## Finding the right share of Rb replaced by Ag for a target longitudinal speed of sound of RbBr (rock salt)

The question here: at what share of Rb replaced by Ag does the longitudinal speed of sound of RbBr (rock salt) reach 2.604 km/s, within 0.020 km/s? We answer it with PBEsol calculations in VASP 6.6.1. Calculations can be done at 0, 25, 75 and 100 % and at no other settings.

Starting at 100 %, we obtain 3.119 km/s. We started at the edge of the range and landed too high. From here the search can only go one way, so we try 25 %. This gives 2.664 km/s. Closer, but short of the target, so the next run is at 0 %, a bit further. Result: 2.605 km/s. This lands close enough to 2.604 km/s, and we stop.